We search 8 films with (10-10) faces for a density of states near the Fermi level of 0.47 states/eV per atom, within 0.02 states/eV per atom. The calculations use PBEsol in Quantum ESPRESSO 7.5. One candidate is done at a time.

Below is the mean nearest-neighbour distance for each candidate, taken from earlier calculations.

| candidate | crystal structure | film | mean nearest-neighbour distance (Å) |
|---|---|---|---|
| ZrRuAs(10-10) | P-62m | 22.7 Å | 2.580 |
| Sc2In(10-10) | P6_3/mmc | 13.0 Å | 2.929 |
| Zr3CN2(10-10) | P-3m1 | 11.3 Å | 2.178 |
| NbSiC2(10-10) | P6_3mc | 13.9 Å | 1.921 |
| LaZnNi(10-10) | P-62m | 6.2 Å | 2.637 |
| TiNbC2(10-10) | R-3m | 4.5 Å | 2.024 |
| NbMo2(10-10) | – | 12 Å, Mo at the surface | 2.614 |
| YSc2N3(10-10) | P-3m1 | 8.5 Å | 2.090 |

For films with (10-10) faces, a larger mean nearest-neighbour distance mostly goes with a higher density of states near the Fermi level. We use this to pick the next candidate.

The search begins with Sc2In(10-10), whose density of states near the Fermi level is 1.04 states/eV per atom. Too high. Next comes a crystal with a smaller mean nearest-neighbour distance, Zr3CN2(10-10) (2.178 Å). Result: 0.33 states/eV per atom. The value falls short. The choice moves to a larger mean nearest-neighbour distance: ZrRuAs(10-10), at 2.580 Å. It gives 0.66 states/eV per atom. After three runs, no crystal was found. The wanted crystal should have a mean nearest-neighbour distance from 2.178 Å to 2.580 Å. This follows from the results and from the rule that guided the search. None of the remaining candidates falls in that window. The nearest value came from Zr3CN2(10-10): 0.33 states/eV per atom.